This example asks at which pressure the mean nearest-neighbour distance of MgCu2O4 (I4_1/a) equals 1.8946 Å, to within 0.0008 Å. We answer it by calculations in VASP with PBE. Calculations are available only at the following settings: 0, 1.5, 3 and 6 GPa.

Our starting point is 0 GPa, which gives 1.8990 Å.
The value so far is too high. Since pressure usually brings the atoms closer together, the next setting should lie on the side this indicates, so we try 1.5 GPa. It gives 1.8949 Å.
The result lies within the tolerance, so no further runs are needed.